Objective: one of 11 crystals of space group Cmmm with a Debye temperature of 486.03 K, to within 10.00 K. Method: MACE-MPA-0 in MACE, one candidate per run. Known values of mean atomic mass for all candidates are as follows.

| candidate | mean atomic mass (u) |
|---|---|
| CoCu2Ag | 73.47 |
| ScAsO4 | 30.65 |
| TiTaAl2 | 70.70 |
| ZrHfNi8As4 | 74.21 |
| NbW | 138.37 |
| Ba2CaNb3O9 | 49.16 |
| Al4CoPtRu2 | 70.51 |
| Re2MoO9 | 51.03 |
| GeSnO4 | 42.56 |
| Fe5Pt2Os | 107.45 |
| IrRu3O8 | 51.95 |

Previous results for crystals of space group Cmmm establish a tendency for the Debye temperature to be lower where the mean atomic mass is higher. The search makes use of this. Starting with CoCu2Ag, the Debye temperature is 324.46 K. The value falls short of the target. ScAsO4, whose mean atomic mass is lower at 30.65 u, is calculated next. It gives 667.30 K. Assuming a straight line through the last two results, the target lies at a mean atomic mass of about 53.29 u. IrRu3O8 (51.95 u) is closest and yields 478.32 K. This is the crystal that was sought, and the search ends.